**Pressure as a handle on the mean nearest-neighbour distance of ZnS (zinc blende)**

The goal is to find the pressure at which the mean nearest-neighbour distance for ZnS (zinc blende) comes to 2.25 Å, within 0.01 Å. I ran PBEsol+D3 calculations in SIESTA 5.4.2 at several settings. For reference, the setup only allows runs at 0, 3, 6, 9 and 12 GPa.

Starting at 0 GPa, the result is 2.32 Å. The current value is too high, and pressure usually brings the atoms closer together. That makes 6 GPa the sensible next step. It gave 2.27 Å.

A straight-line fit to the last two runs points to about 8.4 GPa. The nearest setting is 9 GPa, with a result of 2.25 Å. That's within the tolerance, so the search is done.